The minimum direct gap of crystals of space group R-3m and the selection of a candidate

Among 8 crystals of space group R-3m, one was sought whose minimum direct gap came to 4.9 eV, to within 0.1 eV. The candidates were calculated one by one with r2SCAN, using GPAW. The table below lists the formation energy of the candidates, taken from earlier calculations.

| candidate | formation energy (eV/atom) |
|---|---|
| Li4HgP2 | −0.62 |
| CsLuS2 | −2.11 |
| Sr3Ta2O8 | −3.20 |
| NaScF4 | −3.81 |
| Li4ZnP2 | −0.66 |
| Cs2ZrZn3F12 | −3.11 |
| Li4CdP2 | −0.62 |
| K2MgC2O6 | −2.07 |

Earlier results for crystals of space group R-3m had shown that those with a higher formation energy mostly had a smaller minimum direct gap, and this guided the choice.

A first calculation, for Cs2ZrZn3F12, gave a minimum direct gap of 4.4 eV.

As the value was below the target, Sr3Ta2O8 was calculated next, having a lower formation energy, −3.20 eV/atom. It gave 4.9 eV.

The crystal examined last was accordingly the one being looked for.